At which share of Se replaced by O does Sn3Se4S2 (single layer) attain a lattice parameter b of 10.25 Å, to within 0.07 Å? This was determined from PBEsol calculations performed with GPAW 26.7.0. Calculations are available only at the following settings: 0, 25, 50, 75 and 100 %.

The first run, at 25 %, gives 10.92 Å.
This lies above the target. A second run at 75 %, needed to determine the direction of change, yields 10.25 Å.
With the target of 10.25 Å reproduced within the tolerance, the search is complete.